**Finding the biaxial strain in the (0001) plane that gives ZnCdO2 (P3m1) a chosen strain normal to the plane**

We seek the biaxial strain in the (0001) plane at which ZnCdO2 (P3m1) has a strain normal to the plane of −1.1 %, within 0.2 %. The calculations use PBEsol in Quantum ESPRESSO. The search is limited to the settings -2.4, -1.2, +1.2 and +2.4 %.

A run at +2.4 % comes first. It returns −2.5 %.

The value so far is too low. We know that a crystal that is stretched in a plane usually gets thinner across it. The next setting is therefore −1.2 %. It gives 1.2 %.

A linear estimate puts the target at about +1.0 %. The closest setting we can use is +1.2 %. This yields −1.2 %.

−1.2 % is close enough to −1.1 %. The search ends at +1.2 %, after three runs.